Which of 14 crystals of space group P3 has a density of 6.7 g/cm³, within 0.4 g/cm³? We answer this by calculating the density of one candidate after another with r2SCAN in VASP.

The candidates and their known mean atomic mass are as follows.

| candidate | mean atomic mass (u) |
|---|---|
| Si2SbAs3O14 | 31 |
| ZnSiCl6 | 38 |
| Ta3Mo3C2N | 97 |
| ZrHf2W3N6 | 90 |
| Si2GeSnO8 | 31 |
| ZrSi2GeO8 | 29 |
| ZrSi3O8 | 25 |
| AlGa4InN6 | 42 |
| GaIn4BN6 | 52 |
| ScGaIn4N6 | 55 |
| Zr2HfW3N6 | 83 |
| Ta3Nb3C2N | 96 |
| YGaIn4N6 | 58 |
| Si2GeSnSe8 | 73 |

The choice of candidates follows a trend from earlier results for crystals of space group P3: a higher mean atomic mass mostly comes with a higher density.

For Ta3Nb3C2N, the first candidate, the density comes out as 11.5 g/cm³. The value is too high. We therefore turn to YGaIn4N6, whose mean atomic mass is lower at 58 u, and obtain 6.4 g/cm³. This crystal meets the target, and no further candidates are examined.